Which strain along [111] under uniaxial stress brings the band gap of K2SiF6 (Fm-3m) to 7.48 eV? We accept anything within 0.01 eV. To find out, we run PBEsol in the unnamed plane-wave code. Nothing between the listed points is computed. The available settings are -1.5, 0, +1.5 and +3 %.

The first run is at 0 %. It gives 7.46 eV.

We are below the target. To learn which way to move, we run at -1.5 %. The result is 7.48 eV.

That result falls inside the tolerance. The search ends here, with two runs in total.